### The minimum direct gap across crystals that contain yttrium and the search for a chosen value

This section seeks, among 11 crystals that contain yttrium, a crystal whose minimum direct gap equals 2.977 eV to within 0.100 eV, with each candidate calculated in turn using TPSS as implemented in VASP 6.6.1. The crystal structures used in these calculations had previously been relaxed with PBEsol. Each candidate's mean atomic mass is available beforehand and is given in the following table.

| candidate | mean atomic mass (u) |
|---|---|
| YNbO4 (P-4m2) | 40.97 |
| LaYAl2O6 (Imm2) | 37.78 |
| Y2ScGaN4 (R3m) | 43.56 |
| Y2TaNbO8 (P2) | 48.30 |
| Lu2YAlO6 (I4/m) | 56.18 |
| Ba2YGaS5 (Cmc2_1) | 65.95 |
| LaYAl2O6 (Fm-3m) | 37.78 |
| LaYAl2O6 (R32) | 37.78 |
| YPO4 (P6_222) | 30.65 |
| LaYAl2O6 (I-42m) | 37.78 |
| YScTa2O8 (P2) | 51.98 |

Earlier results for crystals that contain yttrium show that those with a higher mean atomic mass mostly have a smaller minimum direct gap, and this trend guides the choice of candidates. Starting with LaYAl2O6 (Imm2), the calculation gives a minimum direct gap of 4.301 eV. With the value too high, the next choice is Y2TaNbO8, which has a higher mean atomic mass of 48.30 u and gives 3.896 eV. Because the value exceeds the target, Lu2YAlO6 is tried next, since its mean atomic mass of 56.18 u is higher. It returns 2.936 eV. The target is met by Lu2YAlO6, whose value of 2.936 eV was reached after three runs.